### The density of Na3Sb (P6_3/mmc) as a function of biaxial strain in the (0001) plane

For Na3Sb (P6_3/mmc), we search for the biaxial strain in the (0001) plane that gives a density of 2.60 g/cm³ within 0.01 g/cm³. The runs use PET-OMat-S in UPET. Calculations are available only at -2, -1, 0, +1 and +2 %.

The first run, at 0 %, gives 2.65 g/cm³. The current result is too high. It is known that stretching a crystal usually lowers its density. The search therefore moves to +1 %, which gives 2.60 g/cm³. This is within the tolerance of the target, so the search stops.